Task: find the biaxial strain in the (001) plane at which the in-plane stress of In5BiSb4 (Imm2) reaches -0.391 GPa, within 0.080 GPa. Each run calculates the in-plane stress with PBEsol in VASP 6.6.1. Only the settings -1.5, -0.75, +0.75 and +1.5 % are available for runs.

Starting at +1.5 %, the result is 0.768 GPa. The value is too high, and more stretching needs more tensile stress. The next setting is therefore +0.75 %, with a result of 0.383 GPa. From a straight line through the last two results, the target lies near -0.76 %. At -0.75 %, the closest available setting, the result is -0.412 GPa. The tolerance is met, which completes the search after three runs.